## Search over biaxial strain in the (0001) plane for a target strain normal to the plane in Al3InO6 (R3)

We search for the biaxial strain in the (0001) plane at which the strain normal to the plane of Al3InO6 (R3) reaches −1.283 % within 0.100 %, using PBEsol+D3(BJ) calculations in SIESTA 5.4.2. The available settings are limited to -2, -1, +1 and +2 %.

Our starting point is −2 %, with a result of 1.317 %.

We know that a crystal that is stretched in a plane usually gets thinner across it. As the present value is too high, the search continues with −1 % and obtains 0.647 %.

A straight line through the last two runs reaches the target at about +1.9 %. The nearest available setting is +2 %, which gives −1.231 %.

At +2 %, the value of −1.231 % lies within the tolerance, so the search stops here after three runs.